Let's find which strain along [001] under uniaxial stress brings the volume per atom of Ba2TiSnO6 (Amm2) to 13.840 Å³, within 0.010 Å³. The calculations use PET-MAD-S 1.6 in UPET. Runs exist for 0, +0.8, +1.6 and +2.4 %. Those are the only settings we can pick from.

So first we try 0 %. That gives 13.632 Å³. The current value is too low. It is known that stretching a crystal usually gives it more volume. Following that, the next setting is +1.6 %, with a result of 13.774 Å³.

Using a straight line through the two latest runs, we'd expect the target at about +2.34 %. We run the nearest setting, +2.4 %, and get 13.847 Å³. That meets the target of 13.840 Å³ within the tolerance. The search took three runs in total.